## Locating the biaxial strain in the (0001) plane at which ZnAlInO4 (R3m) attains a prescribed volume per atom

This section follows a search for the biaxial strain in the (0001) plane that gives ZnAlInO4 (R3m) a volume per atom of 11.484 Å³, within 0.020 Å³, the volume per atom being calculated with PBE in VASP 6.6.1. Runs are possible at no settings other than -1, 0, +1 and +2 %, so the question can be answered only to within the spacing of this set.

At 0 %, the starting point, the result is 11.618 Å³.
It is known that stretching a crystal usually gives it more volume. With the current value too high, this fixes the side on which the search must continue, and the run with −1 % returned 11.486 Å³.
The value is within the tolerance, so the search stops at this point.